Runs with PBE in VASP 6.6.1 were carried out on GeSnO4 (Cmmm) to find the biaxial strain in the (001) plane that gives a density of 6.42 g/cm³, within 0.02 g/cm³. For this question, results can be obtained at -2, -1, 0, +1 and +2 % only.

A first run was made at 0 %, giving 6.33 g/cm³. Because stretching a crystal usually lowers its density, a value that is too low indicates on which side the next setting should lie. The run is therefore made with −1 %. It gives 6.42 g/cm³. This agrees with the target of 6.42 g/cm³ within the tolerance. The search is therefore completed, after two runs.